**Target density for Na2TaNbO6 (Pmm2), varying the pressure**

For Na2TaNbO6 (Pmm2), the pressure is varied until the density is 5.883 g/cm³ within 0.020 g/cm³. Each run is a PBEsol calculation in VASP 6.6.1. Runs are possible only at 0, 3, 6, 9 and 12 GPa.

Starting at 0 GPa: 5.600 g/cm³. Current result too low, and pressure raises the density, so the search moves to 3 GPa. Result: 5.691 g/cm³.

Following a straight line through the last two runs, about 9.3 GPa should hit the target. At 9 GPa, the nearest setting available, the result is 5.854 g/cm³. The step helped but fell short. Continuing to 12 GPa gives 5.929 g/cm³. No available setting gives 5.883 g/cm³ within the tolerance. Between the neighbours 9 GPa and 12 GPa it would be reached at about 10.2 GPa, judging by a straight line through their results. Closest run: 9 GPa, 5.854 g/cm³.